The task is to find, among 14 crystals of space group R3 that contain oxygen, one with a maximum zone-centre phonon frequency without LO shift of 743.6 cm⁻¹ within 5.0 cm⁻¹. Candidates are calculated one after another using rigid-ion Morse in LAMMPS.

The following table gives the bulk modulus for each candidate, as found in earlier calculations.

```
candidate      bulk modulus (GPa)
CaZn5O6                    129.13
Ti2ZnNiO6                  170.45
ZrTiCo2O6                  146.23
ZrMn2SnO6                  171.25
LiAlSn2O6                  169.96
CaSc2ZrO6                  176.22
MgZnGe2O6                  189.38
Mg4SiGeSn2O12              205.68
SrTiFe2O6                  167.29
MnZnSn2O6                  138.99
ZrZn2GeO6                  215.23
SrSc2TiO6                  158.11
CrCuSn2O6                  144.65
Mg2ZrSiO6                  158.36
```

For crystals of space group R3 that contain oxygen, previous calculations suggest that the bulk modulus and the maximum zone-centre phonon frequency without LO shift tend to rise together. We choose the next candidate on that basis.

1. The first candidate is SrSc2TiO6, whose maximum zone-centre phonon frequency without LO shift comes out at 806.5 cm⁻¹.
2. The result is above the target, so we move to a crystal with a lower bulk modulus. We choose CaZn5O6 (129.13 GPa), which gives 706.9 cm⁻¹.
3. A straight line through the last two results puts the target at a bulk modulus of about 139.81 GPa. Of the remaining candidates, MnZnSn2O6 comes nearest (138.99 GPa), and it gives 743.9 cm⁻¹.

That matches the target of 743.6 cm⁻¹ within the tolerance, and the search is complete after three runs.